Here the target is a Drude plasma energy of 4.76 eV, within 0.10 eV. There are 9 crystals of the CsCl type to choose from. We work through them one at a time with PBE in FLEUR. Below is the Fermi velocity for each candidate. These values come from earlier calculations.

| candidate | mean Fermi velocity (×10⁵ m/s) |
|---|---|
| MgAg | 12.8 |
| AlRu | 5.5 |
| LuAu | 7.1 |
| AlIr | 4.4 |
| TaMo | 7.5 |
| LaZn | 3.9 |
| YZn | 3.1 |
| WMo | 6.2 |
| OsSi | 8.7 |

Earlier results for crystals of the CsCl type show a pattern. Those with a higher Fermi velocity mostly have a higher Drude plasma energy. This guides our choice.

The first candidate is LuAu. Its Drude plasma energy comes out at 5.76 eV. That is too high. So we pick a crystal with a lower Fermi velocity: AlRu, whose Fermi velocity is 5.5 ×10⁵ m/s. It gives 7.69 eV. This goes the wrong way. AlRu breaks the rule of thumb, which shows that the Fermi velocity alone does not decide. The search continues. A lower Fermi velocity should bring the value down. So we try YZn, at 3.1 ×10⁵ m/s. The result is 4.15 eV. A straight line through the last two results puts the target at a Fermi velocity of about 3.5 ×10⁵ m/s. Of the candidates left, LaZn comes nearest, at 3.9 ×10⁵ m/s, and it gave 4.69 eV. That matches 4.76 eV. The search ends after four runs.